**Tuning the mean nearest-neighbour distance of WO3 (ReO3 type) by biaxial strain in the (110) plane**

Problem: find the biaxial strain in the (110) plane at which the mean nearest-neighbour distance of WO3 (ReO3 type) reaches 1.9186 Å within 0.0010 Å. The mean nearest-neighbour distance is calculated with PBE+rVV10L in VASP 6.6.1. Only the settings -0.8, 0, +0.8 and +1.6 % can be computed.

A first calculation at 0 % returns 1.9140 Å. The setting +1.6 % is chosen next, since the value so far is too low and stretching a crystal usually moves its atoms apart. The calculation at +1.6 % gives 1.9245 Å. From the last two runs a linear estimate gives about +0.70 %, so the next run is at +0.8 %, the nearest setting to it. It returns 1.9192 Å. This meets the target: at +0.8 % the value is 1.9192 Å.